Calculations with r2SCAN in the unnamed plane-wave code are used to find the strain along [010] under uniaxial stress at which the uniaxial stress of VPt (Pmma) comes to 7.593 GPa, within 0.800 GPa. Runs are possible at -1.6, -0.8, +0.8 and +1.6 %, and not at any setting in between.

The search starts at +0.8 %, with a result of 3.724 GPa.
It is known that more stretching needs more tensile stress. As the value obtained so far is too low, the search moves to +1.6 %, and the result there is 7.135 GPa.
This is within the tolerance of the target, so the search ends after two runs.